Goal: a band gap of 1.12 eV for ZnSe (zinc blende), within 0.01 eV, by choice of pressure. The runs are done with optB88-vdW in CP2K. Only the settings 0, 0.5, 1 and 2 GPa are available for runs.

The first run, at 0 GPa, gives 1.05 eV.

The first result, taken at an end of the range, was too low. This leaves only one direction open. Running with 1 GPa gives 1.12 eV.

The deviation from the target of 1.12 eV is within the tolerance, so no further runs are needed.